This section determines the pressure for which CuPd (CsCl type) attains a Drude plasma energy of 6.5 eV, to within 0.1 eV, using PBEsol calculations in the unnamed plane-wave code. Runs can be carried out only at 0, 5, 10 and 20 GPa, so the answer has to be found among these settings.

The search begins at 0 GPa, where the result is 6.0 eV. The search began at one of the two extreme settings, and the value obtained there was too low. This leaves only the settings on a single side as options, and 10 GPa was run next. It gave 6.2 eV.

A straight line through the last two results reaches the target at about 25.0 GPa. The nearest available setting is 20 GPa, which gives 6.5 eV. This is close enough to the target to end the search, which took three runs in total.